This search runs through 13 crystals of four elements one at a time, calculating the minimum direct gap with PBEsol+D3(BJ) in GPAW 26.7.0, until one gives 1.4 eV within 0.1 eV. The geometries had been relaxed with r2SCAN+D3(BJ) before the present calculations.

Known beforehand for all candidates is the mean atomic mass, given here:

| candidate | structure | mean atomic mass (u) |
|---|---|---|
| H13C14S2N2 | P-1 | 8.82 |
| Al8Te2Se3S3 | Cm | 50.26 |
| AgBiSCl2 | Cmcm | 83.96 |
| Sn2AsPCl2 | Pm | 69.04 |
| Ga4In4Se7S | P3m1 | 82.69 |
| H4CSN2 | Pnma | 9.51 |
| Bi3SbTe4S2 | Cm | 132.32 |
| CuBiSeCl2 | Cmcm | 84.48 |
| GaB4As2N3 | Cm | 30.48 |
| Hg3Bi2S2Cl8 | C2/m | 91.16 |
| Bi5AsTe5Se4 | P3m1 | 138.25 |
| BiSbTe2Se | Cm | 132.98 |
| Ga8Te2Se3S3 | Cm | 71.63 |

The search is guided by earlier results for crystals of four elements, in which a higher mean atomic mass mostly came with a smaller minimum direct gap.

First, Bi5AsTe5Se4 is calculated. Result: 0.2 eV.

Since the value is below the target, the search moves to a lower mean atomic mass. CuBiSeCl2, at 84.48 u, yields 0.5 eV.

The value is too low. The candidate Al8Te2Se3S3 has a lower mean atomic mass, 50.26 u, and its result is 1.2 eV.

A straight line through the last two results puts the target at a mean atomic mass of about 40.48 u. Of the remaining candidates, GaB4As2N3 comes nearest (30.48 u) and gives 1.4 eV.

This crystal is the one sought, and the search stops after four runs.